The pressure at which the minimum optical phonon frequency of CdAu3 (Cu3Au type) reaches 76.84 cm⁻¹, within 1.00 cm⁻¹, was determined by calculations with PBE in GPAW. No runs can be made at settings other than 0, 3, 6 and 12 GPa.

A first run was made at 12 GPa and gave 86.34 cm⁻¹.

Since the first run already used an extreme setting and its value came out too high, the search could only continue in one direction. The next run was made at 3 GPa, which gave 71.03 cm⁻¹.

From a straight line through the last two runs, the target is expected at about 6.4 GPa. The closest available setting is 6 GPa, and it gave 76.66 cm⁻¹.

This lies within the tolerance, and the search was stopped after three runs.

Below, each of the runs is listed in the order in which it was done.

```
pressure (GPa)  min. optical phonon at Γ (cm⁻¹)
12                                        86.34
3                                         71.03
6                                         76.66
```